For NbMo3Se8 (Pmm2), we search for the share of Mo replaced by W that brings the formation energy to -0.6595 eV/atom within 0.0060 eV/atom. Each run is an LDA calculation in SIESTA 5.4.2. For this question the available settings are 0, 33.3, 66.7 and 100 %. Intermediate values cannot be run.

The first run, at 0 %, gives -0.7361 eV/atom. Because the first run already sat at the end of the range and came out too low, every remaining setting lies on one side of it. We therefore continued with 66.7 % and obtained -0.6571 eV/atom. This is within the tolerance, so the search ends here.